# Finding the pressure that gives Lu2BiN (P4/nmm) a set volume per atom

The volume per atom of Lu2BiN (P4/nmm) depends on the pressure. We look for the setting that gives 21.14 Å³, within 0.09 Å³. Each run uses PET-OMat-S in UPET 0.3.1. We can run the calculation only at 0, 2, 4 and 8 GPa.

The first run, at 0 GPa, gives 22.09 Å³.
Here pressure lowers the volume per atom. Our result is too high, so 4 GPa is the sensible next step. It yields 21.09 Å³.
The result is within the tolerance, so no further run is needed.